The question addressed here is at which biaxial strain in the (001) plane the mean nearest-neighbour distance of MgAl2O4 (spinel) equals 1.9167 Å to within 0.0020 Å. Calculations with TPSS in VASP are used to answer it. The available runs are restricted to the settings -4.5, -3, -1.5 and 0 %.

The search starts at −4.5 %, where the result is 1.8876 Å.

It is known that stretching a crystal usually moves its atoms apart. With the present value too low, the appropriate next setting is −1.5 %, and it gives 1.9169 Å.

The value is within the tolerance of the target, so the search stops here, after two runs in total.